Crystals of space group C2/m: locating a crystal by its minimum direct gap

Among 11 crystals of space group C2/m, I searched for a minimum direct gap of 4.529 eV within 0.200 eV, running WC in SIESTA for one candidate at a time. All calculations use structures relaxed previously with PBEsol.

The mean atomic mass of each candidate is already known:

```
candidate,mean atomic mass (u)
CdPb5Te6,160
Ba2LaNbO6,60
CdPb5Se6,135
ZnSiO3,28
ScIn2Cu3O6,47
Al2Ga2GeO8,30
MgSiO3,20
Zn2Sn5O7,60
Sc2Si2O7,23
ZrHfTi2O8,41
CdPb5S6,112
```

The choice is guided by earlier results for crystals of space group C2/m, where a higher mean atomic mass mostly came with a smaller minimum direct gap.

First candidate: ZnSiO3, with a minimum direct gap of 2.958 eV. That is below target. Next is MgSiO3, with a lower mean atomic mass of 20 u. Result: 4.497 eV. This crystal meets the target within the tolerance. Total: two runs.